The question addressed here is what biaxial strain in its plane gives Sn2CO2 (single layer) an ionisation energy of 7.80 eV, allowing a deviation of 0.02 eV. It is answered by calculations with HSE06@PBE in GPAW 26.7.0. Structural relaxation was carried out beforehand with PBEsol, and the resulting structures were used without further change. Results can be obtained at 0, +1.5, +3 and +6 %, but not at intermediate or further settings.

At 0 %, the initial calculation yields 7.95 eV. With the first run at the outermost setting and its value too high, only settings on the opposite side are left to consider. The next run, at +3 %, gives 7.87 eV.

Fitting a straight line to the two most recent points suggests about +5.6 %. The closest setting that can be used is +6 %, where the result is 7.75 eV. The target of 7.80 eV lies between the results for +3 % and +6 %, which are neighbouring settings, but neither result falls within the tolerance. The closer of the two is +6 %, with 7.75 eV. Linear interpolation between the two results places the target at about +4.8 %.